Among 9 crystals of space group P4/mmm that contain nickel, we are looking for one whose transverse speed of sound is 3.59 km/s, to within 0.03 km/s. Each candidate is calculated in turn with PBEsol in GPAW 26.7.0. We already know the mean atomic mass of all candidates, as the following table shows.

```
candidate,mean atomic mass (u)
NiW,121.3
FeNi,57.3
ZnNi,62.0
SrNiO2,44.6
AlNi,42.8
Al2NiCu,44.1
NiIr,125.5
CoNi,58.8
Al2NiRu,53.4
```

When choosing among crystals of space group P4/mmm that contain nickel, it helps that a higher mean atomic mass has mostly gone with a lower transverse speed of sound in earlier results for such crystals. We let this guide the search.

1. Our first calculation is for NiIr, with a result of 2.94 km/s.
2. That is too low, so next we take a crystal with a lower mean atomic mass: ZnNi, whose mean atomic mass is 62.0 u. It gives 2.83 km/s.
3. The result for ZnNi moved away from the target, against the rule of thumb, so mean atomic mass is not all that matters. The search goes on. We are too low, which points to a crystal with a lower mean atomic mass. With 42.8 u, AlNi fits, and it gives 3.60 km/s.

With that, this crystal meets the target of 3.59 km/s, and no further candidates need checking.